Suppose we want a crystal with a Young's modulus of 47.10 GPa, give or take 3.00 GPa, among 12 crystals that contain selenium. We calculate the Young's modulus of the candidates one by one with SevenNet-0, using SevenNet 0.13.0.

The following table gives, for each candidate, the formation energy found in earlier calculations.

```
candidate     structure  formation energy (eV/atom)
GaIn2BiSe6           R3                      -0.385
AlGaIn2Se6           Cm                      -0.552
ZnAg2GeSe2S2       Fmm2                      -0.347
Hg2SeS             P3m1                      -0.164
HgSbSe2            R-3m                      -0.125
Ca3SeO2           P-3m1                      -2.477
CsMo2Se6          Fd-3m                      -0.399
Zn5PbSe6           P3m1                      -0.659
MgInAsSe            R3m                      -0.693
Na2Ag2TeSe         P4mm                      -0.594
Hg3Se2S           I-4m2                      -0.179
Ca6SeSO4          P-3m1                      -2.531
```

Among crystals that contain selenium, earlier results show that the Young's modulus is mostly lower when the formation energy is higher. This guided which candidate we tried.

1. We start with HgSbSe2. Its Young's modulus is 28.54 GPa.
2. We need to bring the value up, so the next crystal should have a lower formation energy. We pick MgInAsSe (-0.693 eV/atom) and get 46.66 GPa.

With this result the crystal meets the requirement, and the search stops.